This section seeks the biaxial strain in the (0001) plane that brings the mean nearest-neighbour distance of Pt2Si (P-62m) to 2.432 Å within 0.002 Å, using a series of PBEsol calculations in VASP 6.6.1. The set of settings at which calculations were possible is limited to -2.4, -1.2, 0, +1.2 and +2.4 %.

Calculated at +2.4 %, the value is 2.440 Å. At this stage the result is too high. It is known that stretching a crystal usually moves its atoms apart, and the search therefore moves to 0 %. This setting gives 2.420 Å. Drawing a straight line through the two most recent results suggests about +1.4 %. The run is therefore made at +1.2 %, the nearest available setting, and yields 2.431 Å. The result is therefore within the tolerance, and the search concludes.